The search ran over 10 crystals of space group R3, looking for a minimum direct gap of 5.2 eV within 0.1 eV. Candidates were calculated one after another with revPBE in SIESTA. Before any of this, the crystal structures had been relaxed with PBE. We already had the mean atomic mass for each candidate, as the table below shows.

```
candidate  mean atomic mass (u)
Al3GaO6                      25
AlFe2BiO6                    44
MgZnSi2O6                    24
NaLiNb2O6                    31
MgZnGe2O6                    33
ScAlGa2O6                    31
Al3BiO6                      39
Al3InO6                      29
MgZnSn2O6                    42
ScAl3O6                      22
```

For crystals of space group R3, earlier results suggested that when the mean atomic mass was higher, the minimum direct gap was mostly smaller. That steered the choice. The first candidate was MgZnSi2O6, and its minimum direct gap came out as 4.6 eV. With the result below the target, we chose ScAl3O6, which had a lower mean atomic mass at 22 u, and got 5.2 eV. That matched the target of 5.2 eV, and the search ended after two runs.